This report tracks a search for the pressure that brings the Fermi velocity of Li2AuSn (F-43m) to 11.569 ×10⁵ m/s within 0.050 ×10⁵ m/s, using PBEsol in VASP. At present, runs can be done only at 0, 4, 8 and 16 GPa.

The first result, at 0 GPa, is 10.618 ×10⁵ m/s. Result of the first run: too low, at the end of the range of settings. The search therefore continues on the one remaining side, with 4 GPa, which gives 10.945 ×10⁵ m/s. By a straight line through the last two points, the target lies near 11.6 GPa. At 8 GPa, the closest available, the result is 11.208 ×10⁵ m/s. The last two runs, joined by a straight line, point to about 13.5 GPa. The nearest setting available is 16 GPa, which gives 11.571 ×10⁵ m/s. The target, 11.569 ×10⁵ m/s, is met within tolerance. Search complete.

Each run from this report appears below in the sequence in which it was made.

```
pressure (GPa)  mean Fermi velocity (×10⁵ m/s)
0                                       10.618
4                                       10.945
8                                       11.208
16                                      11.571
```